Looking through crystals of space group P4/mmm for the right density

Among 11 crystals of space group P4/mmm, I'm looking for one whose density comes to 9.53 g/cm³, within 0.40 g/cm³. Method: optB86b-vdW in VASP, one candidate per run. Each candidate's mean atomic mass is already available. The list:

```
candidate  mean atomic mass (u)
Al2CuPt3                  117.1
NiW                       121.3
VPt                       123.0
TiCdTeO2                   64.0
TiCdSO2                    44.9
Al7Ga                      32.3
AgRh                      105.4
HfNbSi2                    81.9
TiCdSeO2                   54.2
Nb5Mo3                     94.0
MnPd                       80.7
```

Guide for the choice: in earlier results for crystals of space group P4/mmm, those with a higher mean atomic mass mostly also have a higher density.

I started with NiW, which gives a density of 15.34 g/cm³.

That's too high, so next is a crystal with a lower mean atomic mass: MnPd, at 80.7 u. It gives 9.41 g/cm³.

This crystal fits the target of 9.53 g/cm³. The search ends here.